At which biaxial strain in the (0001) plane does the density of SiGe7 (P3m1) come to 4.78 g/cm³, within 0.01 g/cm³? We settle this by calculations with PET-MAD-S 1.6 in UPET. Calculations are available only at the following settings: 0, +1, +2 and +3 %.

The first run, at 0 %, gives 4.94 g/cm³.

The value so far is too high. Since stretching a crystal usually lowers its density, the next setting to try is +2 %, which gives 4.78 g/cm³.

With that, the target is met within the tolerance, and the search ends.